We look for the biaxial strain in the (010) plane that gives SrTaNb2C6 (Cm) a volume per atom of 12.40 Å³, within 0.02 Å³. Each run is a PET-MAD-S 1.6 calculation in UPET. Only the settings -3.6, -2.4, -1.2 and 0 % can be used for the runs.

At 0 %, the first run gives 12.55 Å³.

So far the result is too high. We use a known fact here: stretching a crystal usually gives it more volume. This points to -1.2 %, which gives 12.39 Å³.

This is close enough to 12.40 Å³. We stop after two runs.

Between the runs, interpolation gives exactly 12.40 Å³ at about -1.13 %.